Search among films that contain tantalum for a target maximum atomic spin moment

Among 10 films that contain tantalum, one with a maximum atomic spin moment of 1.12 μB is sought. The tolerance is 0.10 μB. Calculations use PBEsol in VASP and cover one candidate per run. Earlier calculations give the mean nearest-neighbour distance for every candidate. The table lists them.

| candidate | crystal structure | film | mean nearest-neighbour distance (Å) |
|---|---|---|---|
| Ta3V2N5(10-10) | – | 8 Å, V at the surface | 2.0287 |
| Ta2FeO6(100) | P4_2/mnm | 7.2 Å | 1.9106 |
| TiTaCoRu(110) | P4mm | 6.4 Å | 2.5514 |
| TaFeO4(001) | P2_1/c | 10.2 Å | 1.9124 |
| ErTaO4(100) | I-4m2 | 8.0 Å | 1.9650 |
| TiTaAl3Co(010) | Amm2 | 5.6 Å | 2.5529 |
| TiTa2(110) | – | 14 Å, Ti at the surface | 2.7413 |
| TiTaO4(010) | Cmmm | 10.1 Å | 1.9480 |
| TaCo3(0001) | R-3m | 10.3 Å | 2.4592 |
| Ta2CoMo(110) | Heusler | 6.6 Å | 2.6221 |

Earlier results for films that contain tantalum show a trend. Those with a larger mean nearest-neighbour distance mostly have a smaller maximum atomic spin moment. This guides the choice of candidates. The first candidate is Ta2FeO6(100). Its maximum atomic spin moment comes out as 3.51 μB. Since the value is too high, TiTaCoRu(110) follows. Its mean nearest-neighbour distance of 2.5514 Å is larger. The calculation gives 0.84 μB. By a straight line through the last two points, the target needs a mean nearest-neighbour distance of about 2.4842 Å. Of the remaining crystals, TaCo3(0001) is closest with 2.4592 Å. It yields 1.07 μB. TaCo3(0001) gives 1.07 μB. This is close enough to 1.12 μB. In total, three runs were made.